## Matching a desired lattice thermal conductivity at 300 K within crystals that contain gallium

Among 14 crystals that contain gallium, the one with a lattice thermal conductivity at 300 K of 40.53 W/(m K), within 3.00 W/(m K), was sought. The lattice thermal conductivity at 300 K was calculated for one candidate at a time with r2SCAN in the unnamed plane-wave code.

For all candidates, the mean atomic mass is known in advance, as listed below.

| candidate | mean atomic mass (u) |
|---|---|
| Ga5AsP4 (Imm2) | 54.74 |
| AlGa4As5 (R3m) | 68.05 |
| GaIn2SbAs2 (I-4m2) | 95.16 |
| GaAlAs2 (P3m1) | 61.64 |
| Al2GaInP4 (P3m1) | 45.30 |
| GaIn4Sb2P3 (Imm2) | 86.54 |
| Ga2Ru (Fddd) | 80.17 |
| AlGaInSb3 (P3m1) | 96.13 |
| AlGaIn2P4 (P-4m2) | 56.28 |
| Ga2In5P7 (R3m) | 66.45 |
| Ga5In3Sb8 (I-4m2) | 104.20 |
| Al3Ga2InAs6 (P3m1) | 65.40 |
| AlGa2In2N5 (I-4m2) | 46.61 |
| GaP (zinc blende) | 50.35 |

In the search, use was made of the tendency, seen in earlier results for crystals that contain gallium, of a higher mean atomic mass to go mostly with a lower lattice thermal conductivity at 300 K.

First, AlGa2In2N5 was calculated, yielding a lattice thermal conductivity at 300 K of 79.39 W/(m K). This result is too high, so a candidate with a higher mean atomic mass was taken next: Ga2Ru, with a mean atomic mass of 80.17 u. It gave 7.81 W/(m K). According to a linear estimate, a mean atomic mass of about 64.83 u is required. The nearest candidate left is Al3Ga2InAs6, at 65.40 u, which gave 25.62 W/(m K). A straight line through the last two results indicates a mean atomic mass near 53.03 u. Among those left, Ga5AsP4 (54.74 u) is nearest and gave 48.27 W/(m K). A straight line through the last two results places the target at a mean atomic mass of about 58.38 u. Of the remaining candidates, AlGaIn2P4 comes nearest (56.28 u), and it gave 38.96 W/(m K). This crystal is thus the one that was looked for, and no further candidates were calculated.